We seek, among 11 crystals that contain magnesium, one whose density is 4.86 g/cm³ within 0.10 g/cm³, calculating the density of one candidate at a time with revPBE in ABINIT.

Known in advance, the mean atomic mass of every candidate:

```
candidate   structure  mean atomic mass (u)
MgGeN2           P3m1                  31.2
MgSnN2           P3m1                  42.8
LuMg3      Cu3Au type                  62.0
MgAu        CsCl type                 110.6
Mg3Bi2          P-3m1                  98.2
MgAg        CsCl type                  66.1
MgSiN2           P3m1                  20.1
MgO         rock salt                  20.2
Mg3As2          P-3m1                  44.6
MgPd        CsCl type                  65.4
Mg3Sb2          P-3m1                  63.3
```

For crystals that contain magnesium, earlier results indicate that mean atomic mass and density mostly rise together: a higher mean atomic mass usually means a higher density. The next candidate is picked on this basis.

Run 1, MgO: 3.39 g/cm³. The result falls short of the target. Next: MgSnN2, whose mean atomic mass is higher (42.8 u). Result: 4.81 g/cm³. The result matches the target 4.86 g/cm³, so this is the crystal looked for. The search stops after two runs.